The question was which of 13 crystals of space group I4/mmm has a density of 18.546 g/cm³, within 0.300 g/cm³. We calculated the density for one candidate at a time with PBE+rVV10L in VASP.

The mean atomic mass was already known for every candidate and is listed below.

\begin{tabular}{lr}
\hline
candidate & mean atomic mass (u) \\
\hline
Al2Ga & 41.2 \\
Nb2VCN2 & 46.1 \\
Al4Ag & 43.2 \\
Fe & 55.8 \\
GaIn2 & 99.8 \\
W & 183.8 \\
NbGa3 & 75.5 \\
Sc2AlN3 & 26.5 \\
NbAl3 & 43.5 \\
Al4Cu & 34.3 \\
Sr2TiBr2N2 & 58.7 \\
NbPd3 & 103.0 \\
Sn4As & 110.0 \\
\hline
\end{tabular}

We used a trend from earlier results for crystals of space group I4/mmm: those with a higher mean atomic mass mostly have a higher density.

A first calculation for Al4Ag gave 4.332 g/cm³.

The value was below the target. We moved to a higher mean atomic mass and took W (183.8 u), which gave 18.612 g/cm³.

So this was the crystal in question, found after two runs.